The question is which of 13 crystals that contain iodine has a band gap of 1.192 eV, to within 0.070 eV. Candidates are calculated one after the other with rev-vdW-DF2 in VASP 6.6.1. The table below lists the formation energy for each candidate. These values come from earlier calculations.

```
candidate,formation energy (eV/atom)
Be2IBr3 (Cm),-1.1480
ZrI4 (P2/c),-1.2755
InCuI4 (C2/m),-0.6088
Sn2SbS2I3 (Cmc2_1),-0.6142
W4As4IBr3 (Pm),0.0239
Hg2ICl (I4mm),-0.5235
TaInPI (P3m1),-0.2851
In2IBr (Amm2),-0.7888
WAsI (Pm),0.1256
Ga2PI (R3m),-0.2419
Ge3I4Br2 (P-3m1),-0.6959
BiI (zinc blende),0.3836
MgZn3I8 (P-3m1),-0.9257
```

Earlier results for crystals that contain iodine show that the formation energy and the band gap mostly move in opposite directions. This trend guides the choice of candidates.

The search starts with ZrI4, which gives 1.708 eV. This result is too high. A crystal with a higher formation energy is taken next. This is Be2IBr3, with a formation energy of -1.1480 eV/atom, and it gives 4.680 eV. The rule of thumb fails for Be2IBr3, whose result lies further from the target. Other factors besides the formation energy must play a role. The search proceeds. Since the result is too high, a candidate with a higher formation energy is chosen. WAsI has a formation energy of 0.1256 eV/atom and gives 0.000 eV. Drawing a straight line through the two latest results gives a formation energy of roughly -0.1988 eV/atom. Among those left, Ga2PI lies nearest, at -0.2419 eV/atom. It yields 0.497 eV. The last two results define a straight line that meets the target at a formation energy near -0.7558 eV/atom. The candidate In2IBr, with -0.7888 eV/atom, comes closest. The calculation gives 1.147 eV. This crystal is therefore the one sought, and the search ends.